The task is to find, among 9 crystals that contain gallium, a crystal with a minimum direct gap of 0.8 eV, give or take 0.1 eV. Calculations with AM05, carried out in ABINIT, are made for one candidate after another. Before these calculations, the crystal structures had been relaxed with a different method, namely PBEsol. The mean atomic mass is already known for every candidate, and the table below lists it.

| candidate | structure | mean atomic mass (u) |
|---|---|---|
| GaN | wurtzite | 41.9 |
| AlGa2In3P6 | P3m1 | 58.1 |
| GaInP2 | R3m | 61.6 |
| Al2GaAs3 | P3m1 | 58.1 |
| GaAs | wurtzite | 72.3 |
| AlGaInAs3 | P3m1 | 72.7 |
| Al2GaSb3 | P3m1 | 81.5 |
| GaInN2 | R3m | 53.1 |
| Al2GaP3 | P3m1 | 36.1 |

Earlier results for crystals that contain gallium show that those with a higher mean atomic mass mostly have a smaller minimum direct gap. This trend guides the choice of which candidate to try next.

The first candidate is Al2GaP3, and its minimum direct gap comes out as 2.1 eV. That result is too high, so a crystal with a higher mean atomic mass comes next: GaInP2, whose mean atomic mass is 61.6 u. It gives 0.7 eV. This is within the tolerance around the target of 0.8 eV, so the crystal sought has been found.